**Finding the pressure at which ScGe2SbTe5 (P3m1) reaches the wanted minimum direct gap**

This report tracks a search for the pressure that brings the minimum direct gap of ScGe2SbTe5 (P3m1) to 0.37 eV within 0.01 eV, using LDA in GPAW. All calculations use structures relaxed with r2SCAN+rVV10. Only the settings 0, 1, 2 and 3 GPa are available for runs.

We start at 1 GPa and obtain 0.44 eV. The value is too high, but a single run cannot tell which way to move. At 3 GPa we get 0.32 eV. A linear estimate from the last two runs puts the target near 2.2 GPa. We run at 2 GPa, the closest available setting, and get 0.38 eV. This is close enough to the target, and the search ends after three runs.